Selection among crystals that contain zirconium by volume per atom

The question is which of 8 crystals that contain zirconium has a volume per atom of 11.2 Å³, within 0.1 Å³. The volume per atom is calculated for one candidate at a time with AM05 in VASP 6.6.1. The candidates and their known mean atomic masses are listed below.

| candidate | mean atomic mass (u) |
|---|---|
| BaZrO3 (cubic perovskite) | 55.31 |
| Zr2HfC3 (P-3m1) | 66.16 |
| BaZrO3 (I4/mcm) | 55.31 |
| ZrO2 (Pca2_1) | 41.07 |
| BaSrZrTiO6 (P4mm) | 46.00 |
| ZrVN2 (P-6m2) | 42.55 |
| BaZrTiSnO6 (P4mm) | 49.11 |
| Zr2Pb2N3F3 (Pmmm) | 69.59 |

The choice of candidate follows a rule for crystals that contain zirconium. In earlier results, a higher mean atomic mass mostly came with a larger volume per atom.

First, BaZrTiSnO6 is calculated. It gives 13.9 Å³. The value is too high. The search moves to a lower mean atomic mass. For ZrO2, with 41.07 u, the result is 11.2 Å³. This result meets the target of 11.2 Å³. The search ends with this crystal.